## Finding the pressure that gives GeBiSbSe4 (I-4m2) a target volume per atom

This page tracks a search for the pressure that brings the volume per atom of GeBiSbSe4 (I-4m2) to 24.140 Å³ within 0.100 Å³, with each run done in VASP at the PBEsol level. Runs are only possible at the following settings: 0, 1.5, 3, 4.5 and 6 GPa.

The first run, at 0 GPa, gives 26.292 Å³. Our current value is too high. Physics points the way here: pressure lowers the volume per atom. Following that, we moved to 3 GPa and obtained 25.061 Å³. The direction is right but the step was too small. Going further to 4.5 GPa gives 24.547 Å³. From a straight line through the previous two points, the target should lie at roughly 5.7 GPa. Running at the nearest setting, 6 GPa, gives 24.075 Å³. With that, the result sits within the tolerance of the target, and the search closes after four runs.